# Crystals of two elements: search for a prescribed minimum direct gap

Among 11 crystals of two elements, which one has a minimum direct gap of 1.95 eV, to within 0.06 eV? Candidates are calculated one after the other with HSE06 in VASP 6.6.1. All calculations were performed on structures that had been relaxed beforehand with r2SCAN.

The table below gives the known mean atomic mass of every candidate.

| candidate | structure | mean atomic mass (u) |
|---|---|---|
| In3Ru | P4_2/mnm | 111 |
| LaI3 | Fm-3m | 130 |
| Si9Ge | R3m | 33 |
| Ag2O3 | Fdd2 | 53 |
| AlS | Pnnm | 30 |
| ZrS2 | P2_1/c | 52 |
| ZnSe | wurtzite | 72 |
| NaS | P-62m | 28 |
| BaSe3 | P-42_1m | 94 |
| TiO2 | Fd-3m | 27 |
| TiO2 | P3_121 | 27 |

Earlier results for crystals of two elements show that those with a higher mean atomic mass mostly have a smaller minimum direct gap. This relation is used to guide the choice of candidates.

Starting with TiO2 (Fd-3m), the result obtained is 3.22 eV.

Since the result exceeds the target, the next candidate should have a higher mean atomic mass. Ag2O3, at 53 u, is selected and yields 1.93 eV.

This crystal meets the criterion, and no further candidates need to be examined.